Finding the biaxial strain in the (001) plane at which Ti3MoSi3Ge (Pm) has a given in-plane stress

Exercise: at which biaxial strain in the (001) plane does the in-plane stress of Ti3MoSi3Ge (Pm) reach 3.465 GPa, within 0.400 GPa? We answer this with calculations using PET-MAD-S 1.6 in UPET. Only the following settings can be computed: -2, -1, +1 and +2 %.

The first run is at +1 %. It gives 1.921 GPa. The value so far is too low. We know that more stretching needs more tensile stress. So the next setting is +2 %, on the side this points to. It gives 3.668 GPa. This value is close enough to the target of 3.465 GPa. The search stops here. For exactly 3.465 GPa, interpolation between the runs gives about +1.88 %.